Search for a given electron affinity among films that contain gallium

Which of 9 films that contain gallium has an electron affinity of 3.787 eV, within 0.040 eV? Candidates are calculated one after another with LDA in CP2K. The geometries used here come from an earlier relaxation with PBE.

Each candidate's band gap, taken from earlier calculations, is shown in the following table.

```json
[
  {"candidate": "Al2Ga2PN3(11-20)", "crystal structure": "P3m1", "film": "5.0 Å", "band gap (eV)": 1.1},
  {"candidate": "Al2Ga2AsP3(11-20)", "crystal structure": "R3m", "film": "3.9 Å", "band gap (eV)": 1.9},
  {"candidate": "Al2Ga2SbAs3(11-20)", "crystal structure": "R3m", "film": "6.2 Å", "band gap (eV)": 0.3},
  {"candidate": "AlGaInBSb4(010)", "crystal structure": "Cm", "film": "8.5 Å", "band gap (eV)": 0.8},
  {"candidate": "GaInAsP(100)", "crystal structure": "Pmn2_1", "film": "6.2 Å", "band gap (eV)": 0.6},
  {"candidate": "Al3Ga2As5(11-20)", "crystal structure": "R3m", "film": "4.1 Å", "band gap (eV)": 1.8},
  {"candidate": "GaInAs2(11-20)", "crystal structure": "P3m1", "film": "4.2 Å", "band gap (eV)": 1.7},
  {"candidate": "Al2GaIn2As5(11-20)", "crystal structure": "R3m", "film": "8.4 Å", "band gap (eV)": 1.1},
  {"candidate": "GaInTeSe(100)", "crystal structure": "C2", "film": "8.4 Å", "band gap (eV)": 0.9}
]
```

In earlier results for films that contain gallium, crystals whose band gap is larger mostly had a smaller electron affinity. The search follows this rule within the family.

1. The first candidate is Al2Ga2PN3(11-20), with an electron affinity of 4.310 eV.
2. With the result too high, Al3Ga2As5(11-20) is chosen for its larger band gap of 1.8 eV. It returns 3.771 eV.

With this result, the crystal sought has been found, and the search stops after two runs.